Goal: one of 13 crystals with the cubic perovskite structure with a bulk modulus of 131.09 GPa, within 7.00 GPa. Candidates are calculated singly with SevenNet-0 in SevenNet 0.13.0.

From earlier calculations I already have the formation energy for every candidate:

```
candidate  formation energy (eV/atom)
CaTiO3                        -3.1244
BaSnO3                        -2.2278
TiGeO3                        -1.9667
CsSrH3                        -0.4201
NdCuO3                        -1.9246
CsCdBr3                       -1.3616
SrPbO3                        -1.6421
TaCdO3                        -2.0212
BaRuO3                        -1.7572
CsGaCl3                       -1.4709
SrTiO3                        -3.1839
BaZrO3                        -3.2694
RuPbO3                        -0.9285
```

Earlier results for crystals with the cubic perovskite structure show that those with a higher formation energy mostly have a smaller value of bulk modulus. I use this to choose the next candidate.

My first run is for CaTiO3, and the result is 175.99 GPa. The result is above the target. Next is BaSnO3, with a higher formation energy of -2.2278 eV/atom, which gives 135.07 GPa. That matches the target of 131.09 GPa within the tolerance, and I stop after two runs.